**Target density among crystals that contain nitrogen**

Target: a density of 11.954 g/cm³, within 0.300 g/cm³, among 11 crystals that contain nitrogen. Each candidate is calculated in turn with PBEsol in VASP.

The table lists the known mean atomic mass of every candidate.

```
candidate           mean atomic mass (u)
YGa2N3 (P3m1)                      45.06
YAl3In2N6 (Cm)                     40.29
Sc2AlInN4 (P4mm)                   35.97
Hf4GaN3 (P6_3/mmc)                103.21
Sc3Ga2InN6 (C2/c)                  39.43
AlNO4 (P3_121)                     17.50
TiSiGeN4 (Cm)                      29.23
Mg2CdC3N6 (C2/m)                   23.42
Zn2NCl (P-4m2)                     45.05
Sr2TiI2N2 (I4/mmm)                 72.13
Al4In4AsN7 (P3m1)                  46.26
```

Earlier results for crystals that contain nitrogen show that those with a higher mean atomic mass mostly have a higher density, which guides the choice.

1. We start with TiSiGeN4, which gives 5.022 g/cm³.
2. Since the value falls short of the target, Sr2TiI2N2 follows, with a higher mean atomic mass (72.13 u) and a result of 5.249 g/cm³.
3. To raise the result, Hf4GaN3 is chosen for its higher mean atomic mass of 103.21 u. It gives 12.995 g/cm³.

No untried candidate has a mean atomic mass between 72.13 u and 103.21 u, the interval that the results and the search rule give for a target of 11.954 g/cm³. The search therefore stops here. The nearest value was 12.995 g/cm³, for Hf4GaN3.